Finding the pressure that gives TiO2 (I4_1/amd) a wanted volume per atom

The question is which pressure gives TiO2 (I4_1/amd) a volume per atom of 10.99 Å³, to within 0.02 Å³, and it is answered by PET-OMAD-S calculations in UPET. Here the available settings are 0, 2.5, 5 and 7.5 GPa, and results exist for no others.

Starting at 0 GPa, the result is 11.29 Å³. As the value we have is too high, we use the fact that pressure lowers the volume per atom to decide where to go next. This points to 5 GPa, for which the calculation gives 11.00 Å³. With this result inside the tolerance, the search is finished.